Crystals of space group P6_3/mmc: crystal with a given band gap

Target: a band gap of 2.669 eV within 0.200 eV. Candidates: 10 crystals of space group P6_3/mmc. Calculations: SCAN, GPAW 26.7.0, one at a time. The geometries used here come from a relaxation with PBE. Candidates and their known mean atomic mass:

\begin{tabular}{lr}
\hline
candidate & mean atomic mass (u) \\
\hline
MgO & 20.2 \\
YAuO2 & 79.5 \\
AlCuO2 & 30.6 \\
NaNbSe2 & 68.5 \\
FeGe & 64.2 \\
AlN & 20.5 \\
InCuO2 & 52.6 \\
Sn & 118.7 \\
NaNbS2 & 45.0 \\
GaCuO2 & 41.3 \\
\hline
\end{tabular}

The choice is guided by earlier results for crystals of space group P6_3/mmc, in which those with a higher mean atomic mass mostly have a smaller band gap. Run 1, GaCuO2: 0.979 eV. Below the target, so the choice moves to a lower mean atomic mass. MgO (20.2 u) gives 3.907 eV. Estimate (straight line, last two results): mean atomic mass of 29.1 u. Remaining candidate closest to it: AlCuO2, 30.6 u. Result: 2.087 eV. The last two results, joined by a straight line, place the target near a mean atomic mass of 27.3 u. AlN, with 20.5 u, comes nearest and gives 3.796 eV. After four runs, the search ends without a match. The results and the search rule place the required mean atomic mass between 20.5 u and 30.6 u, and none of the untried candidates falls in that range. The nearest value obtained is AlCuO2's, 2.087 eV.